We want the pressure at which SnTeS (P3m1) has a volume per atom of 24.095 Å³, give or take 0.100 Å³. I used vdW-DF-cx in VASP to find it. Any run would have to use one of 0, 2, 4 and 6 GPa.

At 0 GPa, the first result is 26.272 Å³.

Right now the value is too high. Since pressure lowers the volume per atom, I moved to 2 GPa. The value there is 24.980 Å³.

A linear estimate through the last two runs points to about 3.4 GPa. 4 GPa is the nearest setting available, and it gives 24.129 Å³.

This is close enough to 24.095 Å³. The search ends after three runs.